At which strain along [100] under uniaxial stress does the volume per atom of PtRu11 (Pmm2) come to 13.64 Å³, within 0.01 Å³? We find out with r2SCAN in VASP. We can run the calculation only at -0.75, 0, +0.75 and +1.5 %.

At +0.75 % the calculation gives 13.74 Å³.

Here stretching a crystal usually gives it more volume. Our result is too high, so -0.75 % is the sensible next step. It yields 13.64 Å³. That is close enough to 13.64 Å³, and we stop here after two runs.